This section determines the pressure at which the Young's modulus of IrO2 (rutile) reaches 247 GPa, within 2 GPa, using PET-OMAD-S calculations in UPET 0.3.1. Calculations are available only at the settings 0, 3, 6, 9 and 12 GPa.

At 0 GPa, the initial run gives 270 GPa. The value from the first run, made at the end of the available range, is too high. The search accordingly moves to the settings that remain on one side, beginning with 6 GPa, which gives 260 GPa.

Following a straight line through the two latest results leads to about 13.8 GPa. The nearest setting, 12 GPa, produces 239 GPa. The last two runs, joined by a straight line, point to roughly 9.7 GPa. At 9 GPa, the closest setting that can be used, the result is 251 GPa. The search ends without a setting that satisfies the tolerance. The results for 9 GPa and 12 GPa, adjacent among the available settings, bracket the target of 247 GPa without falling within the tolerance of it. The closest result is 251 GPa, obtained with 9 GPa. A straight line between the two results meets the target near 10.0 GPa.